**Searching crystals of four elements for a given density**

Search among 11 crystals of four elements for a density of 4.878 g/cm³, within 0.100 g/cm³. Each density is calculated separately, with PBE in VASP.

For each candidate the mean atomic mass is available in advance:

| candidate | structure | mean atomic mass (u) |
|---|---|---|
| MgZn2Cd2O5 | C2/m | 45.99 |
| SrCaPt6O8 | Pm-3 | 89.14 |
| Mg2Cd2AgAu | P-6m2 | 96.38 |
| LuAlBi2O6 | P4/mmm | 71.59 |
| AlNi2SbO6 | R3 | 36.21 |
| K2TaBiO6 | Fm-3m | 56.41 |
| Ti2CrNiO6 | R3 | 30.24 |
| Cd4Hg3Te6Se | R3m | 135.43 |
| LaYAl4Rh6 | P6/mmm | 79.43 |
| CrReW2O12 | I4/mmm | 49.87 |
| Sr2HfTiO6 | Fm-3m | 49.76 |

For crystals of four elements, a higher mean atomic mass mostly goes with a higher density. We use this to pick the next candidate. Cd4Hg3Te6Se is calculated first. It gives 6.322 g/cm³. Too high. Next comes a crystal with a lower mean atomic mass, Mg2Cd2AgAu (96.38 u). Result: 7.968 g/cm³. For Mg2Cd2AgAu the value went the wrong way. The rule of thumb failed here. The mean atomic mass is not the only factor. The search continues. Since the result is too high, the next candidate has a lower mean atomic mass. This is MgZn2Cd2O5, with 45.99 u. Its result: 6.605 g/cm³. The result is above the target. So the next pick is Ti2CrNiO6, with a lower mean atomic mass of 30.24 u. It gives 4.909 g/cm³. The tolerance is met, so this is the crystal we wanted.